The task is to find the strain along [11-20] under uniaxial stress at which the mean nearest-neighbour distance of Ga2In2Se3S (P3m1) reaches 2.526 Å, within 0.001 Å. Each run is a SevenNet-0+D3(BJ) calculation in SevenNet. Runs are available only at the following settings: -3, -2, -1 and 0 %.

The search starts at 0 %, where the result is 2.536 Å. The current value is too high. Since stretching a crystal usually moves its atoms apart, the next run uses -2 %, which gives 2.526 Å. The target of 2.526 Å is met within the tolerance after two runs.